**Finding the pressure that gives Li2TaNbO6 (R-3) the wanted volume per atom**

This search concerns Li2TaNbO6 (R-3). We want the pressure at which its volume per atom is 10.69 Å³, within 0.03 Å³. All runs use PET-OMat-S+D3(BJ) in UPET. Pick the setting from this list: 0, 2, 4 and 8 GPa. Other values cannot be run.

The search starts at 2 GPa, with a result of 10.57 Å³. The current value is too low. Because pressure lowers the volume per atom, the next setting is 0 GPa. This run gives 10.71 Å³. That meets the target of 10.69 Å³. No more runs are needed. By interpolation between the runs, the value 10.69 Å³ lies at about 0.29 GPa.